**Search over strain along [11-20] under uniaxial stress for a wanted volume per atom in Pt2Se3S (P3m1)**

For Pt2Se3S (P3m1), find the strain along [11-20] under uniaxial stress that gives a volume per atom of 19.215 Å³, within 0.008 Å³. Method PBE+D3(BJ), program unnamed. Settings other than -1.2, 0, +1.2 and +2.4 % cannot be run.

The first setting, 0 %, gives 19.104 Å³. The value is too low. Since stretching a crystal usually gives it more volume, the next setting is +1.2 %, which gives 19.154 Å³.

By a linear estimate the target lies at about +2.7 %. Next run at +2.4 %, the nearest setting: 19.211 Å³. This is within tolerance, and the search ends after three runs.